It was to be found at which share of Sb replaced by As the density of InSb (wurtzite) comes to 5.327 g/cm³, within 0.009 g/cm³. For this, calculations were run with MACE-MPA-0 in MACE. Calculations are restricted to the settings 0, 33.3, 66.7, 83.3 and 100 %, and no others can be run.

At 66.7 %, the first run gave 5.383 g/cm³. Too high a value was obtained, and one run does not show which way to go. A second run at 100 % gave 5.298 g/cm³. The last two runs, joined by a straight line, reach the target at about 89 %. The run at 83.3 %, the nearest available setting, gave 5.344 g/cm³. The target of 5.327 g/cm³ could not be met within the tolerance. It falls between the results for 83.3 % and 100 %, two neighbouring settings, and of these 83.3 % is closer, with 5.344 g/cm³. Interpolating linearly between the two results places the target at about 89 %.